The question here is which thickness of a film with (110) faces gives ZnTe (zinc blende) a band gap of 1.555 eV, within 0.050 eV. We calculate the band gap with PBE, using GPAW 26.7.0 with local orbitals. Only the settings 4.4, 8.7, 13.1 and 17.5 Å are open to us for calculations.

We start at 4.4 Å and obtain 2.458 eV. I start at one end of the range, and the result is too high. This leaves settings on one side only. With 8.7 Å, the value becomes 1.812 eV. The last change helps but falls short, so the next run goes further, to 13.1 Å. It yields 1.589 eV. Since the value is within the tolerance, the search ends.